Of 8 crystals of space group Imma that contain selenium, one is sought whose mean nearest-neighbour distance is 2.73 Å, within 0.02 Å. Runs use PBE in VASP, one candidate after another.

The candidates, with their known mean atomic mass:

```
candidate  mean atomic mass (u)
RbTeSeO6                     43
KTeSeO6                      38
ZrSnSe4                      88
MoSnSe4                      88
GeSeS                        61
SnSeS                        77
CsTeSeO6                     48
ZrSeS                        67
```

Among crystals of space group Imma that contain selenium, a higher mean atomic mass has mostly gone with a larger mean nearest-neighbour distance in earlier results. The search uses this as a guide, within crystals of space group Imma that contain selenium.

ZrSeS is calculated first and gives 2.62 Å. Since the value is too low, SnSeS is chosen for its higher mean atomic mass of 77 u. Its result is 2.66 Å. Too low. The next candidate should have a higher mean atomic mass, so ZrSnSe4 (88 u) is tried. It gives 2.72 Å. That result meets the target of 2.73 Å, and the search stops after three runs.